This part of the data set asks at which share of Ga replaced by In the electronic permittivity of Ga2O3 (R-3c) reaches 5.0, within 0.1. The answer comes from calculations with PBEsol in VASP 6.6.1. Within this data set, results can only be looked up at 0, 25, 50 and 75 %.

Starting at 50 %, the calculation gives 4.8. That is too low, but one result alone does not tell which way to move. So the next run is at 75 %, which gives 5.0. That lies close enough to the target of 5.0, so no further runs are needed.